## Choice of the strain along [110] under uniaxial stress for a prescribed density of Zn2Au (I4/mmm)

Calculations with PBEsol (VASP) are used to find the strain along [110] under uniaxial stress that brings the density of Zn2Au (I4/mmm) to 12.063 g/cm³, within 0.007 g/cm³. Calculations are available only at the following settings: 0, +0.75, +1.5 and +2.25 %.

Starting at 0 %, the calculation returns 12.115 g/cm³.
It is known that stretching a crystal usually lowers its density. As the value so far is too high, the search moves to +0.75 %, which gives 12.077 g/cm³.
The step went the right way but fell short. A run further on, at +2.25 %, yields 12.022 g/cm³.
The results at +0.75 % and +2.25 % bracket the target. A run at +1.5 %, between them, yields 12.043 g/cm³.
Neither +0.75 % nor +1.5 %, two neighbouring settings whose results enclose the target of 12.063 g/cm³, comes within the tolerance. +0.75 % is closest, with 12.077 g/cm³. By linear interpolation, the target would be reached at about +1.06 %.